Finding among films with (11-20) faces that contain phosphorus a crystal with a target electron affinity

Using WC in SIESTA, we calculated the electron affinity of one candidate at a time, looking among 9 films with (11-20) faces that contain phosphorus for a value of 3.536 eV within 0.060 eV. We took the crystal structures as previously relaxed with PBEsol.

Before the search, we gathered the band gap of each candidate from earlier calculations:

```
candidate          crystal structure    film  band gap (eV)
Li3AgPCl(11-20)                  R3m  14.2 Å          1.529
Ga5As4P(11-20)                   R3m   4.0 Å          1.653
InBSbP(11-20)                   P3m1   5.8 Å          0.249
AlGa2P2N(11-20)                 P3m1   5.5 Å          0.496
Al4GaAs2P3(11-20)                R3m   5.9 Å          0.266
CdSnP2(11-20)                   P3m1   4.1 Å          1.544
Al2SbP(11-20)                   P3m1   6.1 Å          0.467
AlGa4AsP4(11-20)                 R3m   5.8 Å          0.317
AlGaPN(11-20)                   P3m1   5.2 Å          1.051
```

Among films with (11-20) faces that contain phosphorus, earlier results showed that the electron affinity was mostly smaller where the band gap was larger. The search followed this trend.

For the first candidate, CdSnP2(11-20), the calculation gave 3.991 eV. Since the last result was too high, a candidate with a larger band gap was taken. For Ga5As4P(11-20) (1.653 eV), 3.553 eV was obtained. With the value inside the tolerance around the target of 3.536 eV, this crystal was the answer, found after two runs.